Among 11 crystals that contain hafnium, one with a band gap of 2.812 eV (tolerance 0.200 eV) is sought. Candidates are calculated one after the other with r2SCAN in the unnamed code. Known values of the mean atomic mass for the candidates are collected in this table.

| candidate | structure | mean atomic mass (u) |
|---|---|---|
| Hf3CoPd2Ge3 | Amm2 | 113.9 |
| HfTi3O8 | P-42m | 37.5 |
| ZrHf3O8 | Pmm2 | 62.9 |
| Ba3ZrHf2O9 | P-3m1 | 66.9 |
| Zr2HfTiS8 | P-4m2 | 55.4 |
| Hf3GeO8 | P4/mmm | 61.3 |
| HfTe | WC type | 153.0 |
| HfTaNbRu3 | P4mm | 125.9 |
| Hf2TaNbGe4 | Pmmm | 115.2 |
| Hf2TiTaN2 | Amm2 | 102.3 |
| MgHfAl2O6 | R32 | 35.3 |

Among crystals that contain hafnium, a higher mean atomic mass has mostly gone together with a smaller band gap in earlier results. The search uses this as a guide.

We start with Hf3GeO8, which gives 0.562 eV. The result lies below the target. We therefore move to a lower mean atomic mass and calculate MgHfAl2O6 (35.3 u), which yields 4.529 eV. Following a straight line through the last two results, the target should lie near a mean atomic mass of 46.6 u. The closest remaining candidate, Zr2HfTiS8 at 55.4 u, gives 0.585 eV. From a linear estimate through the last two results, the target lies near a mean atomic mass of 44.1 u. The closest remaining candidate is HfTi3O8, at 37.5 u, which gives 2.871 eV. This crystal is the one sought, and the search ends with four runs in total.